Question: which of 9 crystals of space group C2 has a band gap of 3.96 eV, within 0.20 eV? The band gap is calculated with r2SCAN in GPAW 26.7.0, one candidate at a time. Relaxation of the structures was done earlier, with PBEsol.

Known mean atomic mass for each candidate:

| candidate | mean atomic mass (u) |
|---|---|
| VInAs | 80 |
| Nb4AsP3 | 67 |
| ZrTiO4 | 34 |
| Ga3In2N5 | 51 |
| LiScAs2O7 | 29 |
| Ga3In2P5 | 59 |
| Si3SnO8 | 28 |
| Ga3In2As5 | 81 |
| YScSi2O7 | 27 |

For crystals of space group C2, earlier results indicate that the band gap is mostly smaller where the mean atomic mass is higher. The search uses this to decide which candidate to try.

1. The search starts with Si3SnO8. The result is 4.24 eV.
2. Too high. Next is a crystal with a higher mean atomic mass, LiScAs2O7 at 29 u. Result: 4.39 eV.
3. LiScAs2O7 goes against the rule of thumb. Its result is further from the target. The mean atomic mass alone does not decide. The search continues. To bring the value down, a candidate with a higher mean atomic mass is taken: Ga3In2N5, at 51 u. The result is 1.11 eV.
4. A linear estimate from the last two results gives a mean atomic mass of about 32 u. The nearest candidate left is ZrTiO4 (34 u). Result: 4.07 eV.

This crystal meets the target. Done.